Selecting a crystal by band gap among crystals that contain chlorine

We seek, among 10 crystals that contain chlorine, one whose band gap is 3.0 eV within 0.2 eV, calculating the band gap of one candidate at a time with PBEsol in VASP.

Formation energy of the candidates, from earlier calculations:

| candidate | structure | formation energy (eV/atom) |
|---|---|---|
| SrTaP2Cl | Ima2 | -0.96 |
| Sr2SbCl | P3m1 | -1.53 |
| Cs2InAgClF5 | I4mm | -2.19 |
| SrCl2 | I4_1/amd | -2.48 |
| ScCl3 | P6_3/m | -2.11 |
| Li3AgCl4 | R-3m | -1.50 |
| ZnCdAsCl | P-6m2 | -0.23 |
| Cs4SnPbCl12 | P4/mmm | -1.50 |
| K6ICl5 | Cmmm | -1.90 |
| RbKAl2Cl8 | Cmmm | -1.66 |

Trend for crystals that contain chlorine from earlier results: higher formation energy, mostly smaller band gap. The candidates are chosen accordingly. First candidate: SrCl2, with a band gap of 5.5 eV. Too high. Next candidate, higher in formation energy: RbKAl2Cl8 (-1.66 eV/atom), with 3.7 eV. Above the target, so the choice moves to a higher formation energy. Li3AgCl4 (-1.50 eV/atom) gives 3.2 eV. The target is 3.0 eV, and this crystal meets it. Total: three runs.